**Among crystals that contain oxygen: a crystal with a specified formation energy**

Among 11 crystals that contain oxygen, the task is to find a crystal whose formation energy is -0.7641 eV/atom to within 0.0800 eV/atom. The formation energy is calculated with PBEsol, in VASP 6.6.1, candidate by candidate.

The volume per atom of each candidate, from earlier calculations, is listed below.

| candidate | structure | volume per atom (Å³) |
|---|---|---|
| SnPbO3 | Amm2 | 13.803 |
| TiGeN2O | P2_1 | 15.367 |
| LaSc2TiO6 | R32 | 12.330 |
| LaAl2BiO6 | R3 | 10.841 |
| Al2CO | R-3m | 9.953 |
| LaYP2O8 | I-4m2 | 12.745 |
| K2HgO2 | I4/mmm | 21.125 |
| TaBiO4 | Pmn2_1 | 13.951 |
| In2GeO2 | C2/c | 18.854 |
| ZrSiO4 | P2_1/m | 10.744 |
| TaCuO3 | R-3c | 10.950 |

Earlier results for crystals that contain oxygen show that those with a larger volume per atom mostly have a higher formation energy, which guides the choice.

1. Candidate one is TaBiO4: -2.1249 eV/atom.
2. The last result is too low, so a crystal with a larger volume per atom comes next: In2GeO2, at 18.854 Å³. It gives -0.7395 eV/atom.

Target met: In2GeO2 gives -0.7395 eV/atom, after two runs in all.